For ZnCd3O4 (P-43m), the share of Cd replaced by Ca is to be found at which the formation energy equals −1.6658 eV/atom within 0.0700 eV/atom. To this end, a series of calculations is performed in MACE 0.3.16 with MACE-MPA-0. Runs were possible at 0, 33.3, 66.7 and 100 % only, and the discussion below is confined to these settings.

The first calculation, at 0 %, gives −1.2331 eV/atom.

The value obtained at the extreme setting used first is too high. This leaves only the settings on one side to be examined, beginning with 66.7 %, for which the calculation gives −2.1250 eV/atom.

A straight line through the last two results reaches the target at about 32 %. The nearest available setting is 33.3 %, which gives −1.6876 eV/atom.

The result agrees with the target of −1.6658 eV/atom to within the tolerance, so no further runs are required.